The search covers 11 crystals of space group C222 that contain oxygen, and ends when a candidate with a bulk modulus of 178 GPa, within 5 GPa, is found. Each SevenNet-l3i5 calculation is done in SevenNet 0.13.0. The candidates and their mean nearest-neighbour distance, taken from earlier calculations, are shown below.

```json
[
  {"candidate": "Hf2SiGeO8", "mean nearest-neighbour distance (Å)": 1.877},
  {"candidate": "Zr3HfO8", "mean nearest-neighbour distance (Å)": 2.084},
  {"candidate": "Ti3WO8", "mean nearest-neighbour distance (Å)": 1.960},
  {"candidate": "ZrHfGe2O8", "mean nearest-neighbour distance (Å)": 1.954},
  {"candidate": "ZrHfRu2O8", "mean nearest-neighbour distance (Å)": 2.021},
  {"candidate": "Hf3NbO8", "mean nearest-neighbour distance (Å)": 2.067},
  {"candidate": "ZrTi2NbO8", "mean nearest-neighbour distance (Å)": 2.005},
  {"candidate": "ZrHfNb2O8", "mean nearest-neighbour distance (Å)": 2.064},
  {"candidate": "Ti3NbO8", "mean nearest-neighbour distance (Å)": 1.974},
  {"candidate": "Zr2GeO6", "mean nearest-neighbour distance (Å)": 1.854},
  {"candidate": "Hf2TiO6", "mean nearest-neighbour distance (Å)": 1.879}
]
```

Candidates are picked using a trend seen in earlier results for crystals of space group C222 that contain oxygen, where a larger mean nearest-neighbour distance mostly goes with a higher bulk modulus.

1. First, ZrHfGe2O8 is calculated: 164 GPa.
2. This is too low, so a crystal with a larger mean nearest-neighbour distance is tried next: Ti3NbO8, whose mean nearest-neighbour distance is 1.974 Å. It gives 154 GPa.
3. For Ti3NbO8 the result moves away from the target, which shows that the mean nearest-neighbour distance does not decide everything. As the result is too low, the search moves to a larger mean nearest-neighbour distance, choosing ZrTi2NbO8 (2.005 Å). This gives 163 GPa.
4. A straight line through the last two results puts the target at a mean nearest-neighbour distance of about 2.057 Å. Of the candidates left, ZrHfNb2O8 comes nearest (2.064 Å), and it gives 169 GPa.
5. As the result is too low, the search moves to a larger mean nearest-neighbour distance, choosing Zr3HfO8 (2.084 Å). This gives 177 GPa.

With this result the crystal sought has been found, and the search ends.